Which biaxial strain in the (001) plane brings the mean nearest-neighbour distance of KMgF3 (cubic perovskite) to 2.1968 Å, give or take 0.0010 Å? The answer comes from PBE calculations in GPAW 26.7.0. No values are stored for settings other than -1.6, -0.8, 0, +0.8 and +1.6 %.

The search opens with a run at -1.6 %, which gives 2.1689 Å. The value so far is too low. Since stretching a crystal usually moves its atoms apart, the next run uses 0 %, which gives 2.1934 Å. The change went the right way and fell short, so the search continues to +0.8 %, where the result is 2.1967 Å. With the target of 2.1968 Å met within the tolerance, the search ends.